My aim was to find the strain along [001] under uniaxial stress for which the volume per atom of ScInN2 (P4/mmm) comes to 11.937 Å³ with an accuracy of 0.009 Å³. I did this with PBEsol in Quantum ESPRESSO. Only 0, +1, +2 and +3 % could be used as settings in my runs.

For a starting point I chose 0 %. This gave 11.877 Å³.

The value so far was too low. Since stretching a crystal usually gives it more volume, I moved to +2 %, which gave 11.991 Å³.

A linear estimate from the last two runs put the target at about +1.1 %. I could not use that value exactly, so I ran +1 % instead and obtained 11.932 Å³.

Since this lies within the tolerance, I took it as the final result and stopped.

For reference, the table gives each of these runs in the sequence I ran them.

```
strain (%)  volume per atom (Å³)
0                         11.877
2                         11.991
1                         11.932
```